# Control of gap between filled and empty levels in SrSnO3 (Imma) by share of O replaced by P

This section searches for the share of O replaced by P that gives SrSnO3 (Imma) a gap between filled and empty levels of 3.56 eV, with a tolerance of 0.20 eV. All runs use HSE06, as implemented in VASP 6.6.1. Structural relaxation was done separately, with r2SCAN, before these calculations. Calculations are available only at 0, 2.78, 4.17 and 16.67 %.

The search begins at 4.17 %, with a result of 1.51 eV. This lies below the target, and the direction is not yet known. The second run, at 2.78 %, gives 1.69 eV. Moving further in the same direction, to 0 %, gives 3.48 eV. The result lies within the tolerance, so the search stops here.